This section looks for the strain along [001] under uniaxial stress at which the volume per atom of WB (I4_1/amd) comes to 10.177 Å³ (to within 0.010 Å³). The calculations use r2SCAN in VASP 6.6.1. Only the settings -4.5, -3, -1.5 and 0 % are available for calculation.

A first calculation at 0 % yields 10.367 Å³. So far the result is too high. Given that stretching a crystal usually gives it more volume, the setting on the side indicated is -1.5 %, and it yields 10.299 Å³. A straight line through the last two runs reaches the target at about -4.2 %. The nearest available setting is -4.5 %, which gives 10.170 Å³. Since this is close enough to 10.177 Å³, the search ends at this point.